The aim was a bulk modulus of 154.8 GPa for YN (rock salt), with a tolerance of 0.9 GPa, reached by varying the share of Y replaced by Lu. All runs were done in UPET at the PET-MAD-S 1.6 level. Runs were available for 0, 25, 50 and 100 %, and only for these.

A first run was made at 25 %. It gave 151.5 GPa.
The value was below the target. With one run only the direction was unknown, so 50 % was tried next, giving 154.6 GPa.
Since this met the target within the tolerance, the search was complete after two runs.